The task is to find the biaxial strain in the (0001) plane at which In4CdP4S (R3m) has a minimum direct gap of 0.308 eV, within 0.005 eV. The calculations use vdW-DF3-opt1 in Quantum ESPRESSO 7.5. All calculations start from structures relaxed with HSE06. Runs are possible only at -1, 0, +1 and +2 %.

The search starts at -1 %. The result is 0.356 eV. At the extreme setting of the first run, the value is too high. This leaves settings on one side only. The search moves to 0 %. It gives 0.338 eV.

A linear estimate from the last two runs puts the target at about +1.7 %. The closest setting on offer is +2 %. It gives 0.253 eV. Joined by a straight line, the last two runs reach the target at about +0.7 %. So the next run is at +1 %, the nearest setting available. It gives 0.306 eV. The result is close enough to the target. No further runs are needed.